This section seeks the biaxial strain in the (0001) plane that brings the volume per atom of Sc4Al3N7 (R-3m) to 10.44 Å³, within 0.03 Å³. The calculations are done with r2SCAN in VASP 6.6.1. Within this work, runs are possible at -2, -1, 0, +1 and +2 % and at no other settings.

A first run is made at 0 % and gives 10.08 Å³.

It is known that stretching a crystal usually gives it more volume. With the present value too low, the next run therefore uses +2 %, which yields 10.42 Å³. This is within the tolerance, so the search ends here.